The task is to find, among 8 crystals of three elements, a crystal with a Debye temperature of 536.3 K within 10.0 K. We calculate one candidate after another with optB88-vdW, using VASP.

For every candidate, the mean atomic mass is already known. The table shows these values.

| candidate | structure | mean atomic mass (u) |
|---|---|---|
| AlRu2Mo | Heusler | 81.27 |
| BaZrO3 | cubic perovskite | 55.31 |
| CuPd2Sn | P4/mmm | 98.77 |
| HfPtSi | half-Heusler | 133.89 |
| Sr3PbO | Pm-3m | 97.21 |
| B4PN3 | P-43m | 14.53 |
| Sn2TeSe | R-3m | 111.00 |
| NbAlRu2 | Heusler | 80.51 |

The choice follows a trend from earlier results. In crystals of three elements, the Debye temperature is mostly lower when the mean atomic mass is higher.

1. We begin the search with Sn2TeSe. Its Debye temperature comes out as 229.2 K.
2. Since the last value is too low, the next candidate is AlRu2Mo, with a lower mean atomic mass of 81.27 u. We obtain 388.5 K.
3. We fit a straight line to the last two results and obtain a mean atomic mass of about 53.69 u for the target. The closest remaining candidate, BaZrO3 with 55.31 u, gives 534.6 K.

The search stops here, after three runs, because this crystal meets the target closely enough.